To pin down the pressure at which La2ScAl3O9 (Cmmm) had a lattice parameter b of 15.8339 Å, within 0.0100 Å, a series of PBE runs was made in GPAW 26.7.0. Only a fixed set of settings was available for the simulations: 0, 2, 4 and 8 GPa.

The initial run was made at 0 GPa and gave 15.9348 Å. With the current value too high, the search drew on a basic fact: pressure usually shortens the lattice parameters. Following it, the next run was made at 2 GPa and gave 15.8832 Å. The last two runs, joined by a straight line, pointed to roughly 3.9 GPa. At 4 GPa, the closest setting on offer, the result was 15.8337 Å. That settled it. The result lay within the tolerance, and three runs had been enough.